Among 8 films with (110) faces that contain sulfur, a crystal with an ionisation energy of 7.5 eV ± 0.1 eV is sought. Candidates are calculated one by one with PBE0@PBE in GPAW 26.7.0. All structures had been relaxed with PBE before these calculations. The band gap of each candidate, known from earlier calculations, is listed below.

```
candidate     crystal structure    film  band gap (eV)
Pb5TeS4(110)               C2/m   8.2 Å          2.413
AgGaS2(110)               I-42d  10.2 Å          3.401
Zn3SO2(110)              Cmc2_1  10.4 Å          3.795
SrS(110)              rock salt  10.7 Å          3.644
CdS(110)            zinc blende  18.8 Å          2.859
Pb2SeS(110)              P4/mmm  12.2 Å          2.308
Mg2SO(110)               P4/mmm   4.9 Å          5.171
LiPS3(110)                 C2/m  22.5 Å          3.771
```

Trend for films with (110) faces that contain sulfur from earlier results: larger band gap, mostly higher ionisation energy. The search follows this trend.

Run 1: Pb2SeS(110), ionisation energy 5.2 eV.

The result is too low. Zn3SO2(110), with a larger band gap of 3.795 eV, follows and gives 7.9 eV.

By a linear estimate, the target corresponds to a band gap of roughly 3.575 eV. Of those left, SrS(110), at 3.644 eV, is the closest and yields 5.1 eV.

This is too low, so a crystal with a larger band gap is next: LiPS3(110), with a band gap of 3.771 eV. It gives 7.5 eV.

This crystal satisfies the tolerance for the target value 7.5 eV, which ends the search after four runs.